**Setting the band gap of Ga3P2N (Cc) by varying the strain along [010] under uniaxial stress**

Calculations with PBEsol in SIESTA 5.4.2 are used to find a strain along [010] under uniaxial stress for Ga3P2N (Cc). At that setting, the band gap should equal 0.942 eV within 0.006 eV. The geometries were not relaxed with the same method. They had been relaxed with PBE in advance. The choice of setting is limited. A run can be made at -2.4, -1.6, -0.8 and 0 % only.

A first calculation at 0 % yields 0.894 eV.
The value from the first run is too low. That run used the outermost setting, so nothing lies further in that direction. We therefore turn to -1.6 %, and obtain 0.953 eV.
The target is enclosed by the runs at -1.6 % and 0 %. We therefore try -0.8 %, between them, and obtain 0.925 eV.
The target of 0.942 eV falls between the results of -1.6 % and -0.8 %, which are adjacent settings. Both miss the tolerance. We therefore report -1.6 % as the closest, with 0.953 eV. A linear estimate gives about -1.29 % for the target.